To find which of 13 crystals of four elements reaches an effective electron mass of 0.85 mₑ within 0.03 mₑ, we ran PBEsol calculations in VASP, one candidate at a time.

From earlier calculations we had the following values of minimum direct gap for the candidates.

| candidate | structure | minimum direct gap (eV) |
|---|---|---|
| Al3GaSbAs3 | R3m | 0.2 |
| NaZr2BiO6 | P4mm | 2.8 |
| Al3GaInAs5 | Imm2 | 0.9 |
| MgBeCd2Te4 | P3m1 | 1.2 |
| Li2Ga2TeS3 | C2 | 2.5 |
| Zr2NiPtSn2 | R3m | 1.0 |
| YGa2InN4 | R3m | 1.3 |
| Al5Sb3AsP | R3m | 0.3 |
| HgPb5Te5S | Cm | 0.9 |
| ZnPbSeS | R3m | 1.4 |
| LaLu2AlO6 | I4/m | 2.3 |
| KSiAsO | R3m | 0.5 |
| BaSc2ZrO6 | P2_1/c | 3.2 |

Among crystals of four elements, a larger minimum direct gap had mostly gone with a larger effective electron mass in earlier results, and we chose candidates accordingly. We started with ZnPbSeS, which gave 0.45 mₑ. Too low. The next candidate, Li2Ga2TeS3, had a larger minimum direct gap of 2.5 eV and came out at 0.32 mₑ. Against the rule of thumb, Li2Ga2TeS3 took the result further from the target. The minimum direct gap alone did not decide it, and we continued. Since the result was too low, we chose BaSc2ZrO6, with a larger minimum direct gap (3.2 eV). Its result was 1.04 mₑ. A straight line through the last two results put the target at a minimum direct gap of about 3.0 eV. The nearest remaining candidate was NaZr2BiO6 (2.8 eV), which gave 0.86 mₑ. It was within the tolerance, so this crystal was the one sought and the search stopped.